This entry searches 12 crystals of space group P3m1 for a maximum zone-centre phonon frequency without LO shift of 589 cm⁻¹ within 30 cm⁻¹, calculating one candidate at a time by SevenNet-0 in SevenNet 0.13.0.

The mean atomic mass of each candidate is already known and is listed below.

| candidate | mean atomic mass (u) |
|---|---|
| MgNiCu | 48.85 |
| VW7N8 | 90.62 |
| ScIn3N4 | 55.68 |
| MgZnCu2O4 | 35.10 |
| Sc5BN6 | 26.64 |
| Zn2HgTe2Se | 110.92 |
| LuScO3 | 53.58 |
| Mg4SiGeO8 | 23.28 |
| Ni3Si5Bi | 58.39 |
| TiCrC | 37.29 |
| MnCdTe2 | 105.64 |
| VFeC | 39.60 |

Earlier results for crystals of space group P3m1 show that those with a higher mean atomic mass mostly have a lower maximum zone-centre phonon frequency without LO shift, and I use this to guide the choice. For MgNiCu, the first candidate, the result is 315 cm⁻¹. To bring the value up I take Mg4SiGeO8, whose mean atomic mass of 23.28 u is lower. It yields 922 cm⁻¹. A linear estimate from the last two results places the target near a mean atomic mass of 37.31 u. The closest remaining candidate is TiCrC (37.29 u). It gives 602 cm⁻¹. This is the crystal I was looking for.